### Finding the thickness of a film with (11-20) faces that gives Sb (R-3m) the work function we want

Suppose we want the work function of Sb (R-3m) to be 4.319 eV, give or take 0.005 eV. What thickness of a film with (11-20) faces is needed? Calculations with PBEsol, using VASP, will tell us. Each calculation has to use one of the settings listed here: 4.3, 8.7, 13 and 17.3 Å.

The first run, at 17.3 Å, gives 4.381 eV. Our first run sat at one end of the range of settings, and the value it gave was too high. The only way forward is towards the other end, so we try 13 Å next and obtain 4.321 eV. This is within the tolerance, so the search ends here.